The question here is at which strain along [11-20] under uniaxial stress the transverse strain of Te (P3_221) reaches 0.23 %, within 0.04 %. Calculations with PBEsol in VASP are used to answer it. The available settings are limited to -1.6, -0.8, +0.8 and +1.6 %, and no runs are possible between or beyond them.

The first run, at +0.8 %, gives −0.21 %. So far the result is too low. It is known that a crystal that is stretched in one direction usually shrinks across it, and this points to −1.6 % as the next setting. That run gives 0.43 %. The straight line through the last two points crosses the target at about −0.85 %. Running at −0.8 %, the closest available setting, gives 0.21 %. That is within the accepted range of the target, so the search finishes here.